Matching a wanted work function within films that contain titanium: a computational search

This search covers 12 films that contain titanium and targets a work function of 3.896 eV within 0.080 eV. The work function is calculated for each candidate in turn, with PBEsol in Quantum ESPRESSO.

We start from the mean nearest-neighbour distance of the candidates, as found in earlier calculations.

\begin{tabular}{lrrr}
\hline
candidate & crystal structure & film & mean nearest-neighbour distance (Å) \\
\hline
TiPtSi2(010) & P2\_1/m & 7.4 Å & 2.45 \\
TiP(11-20) & P6\_3/mmc & 3.5 Å & 2.37 \\
TiW(100) & Cmmm & 7.8 Å & 2.62 \\
TiNbO4(100) & Imm2 & 3.9 Å & 1.85 \\
TiAg(110) & P4/nmm & 4.1 Å & 2.72 \\
TiWSi2(100) & Pmn2\_1 & 4.0 Å & 2.50 \\
TiIn(110) & P4/mmm & 10.5 Å & 2.90 \\
TiMo(010) & – & 9 Å, Ti at the surface & 2.64 \\
TiTaVC3(110) & I4mm & 6.5 Å & 2.06 \\
TiCoSi(010) & Pnma & 3.7 Å & 2.32 \\
ZrTiN2(110) & P4/mmm & 6.6 Å & 2.13 \\
ZrTiNbN3(010) & Imm2 & 6.6 Å & 2.11 \\
\hline
\end{tabular}

Earlier results for films that contain titanium show that those with a larger mean nearest-neighbour distance mostly have a larger work function, which guides our choice among them.

1. ZrTiNbN3(010) comes first, and its work function is 2.729 eV.
2. The result is below the target. Next is TiW(100), with a larger mean nearest-neighbour distance of 2.62 Å, giving 3.849 eV.

That matches the target of 3.896 eV, so this is the crystal sought.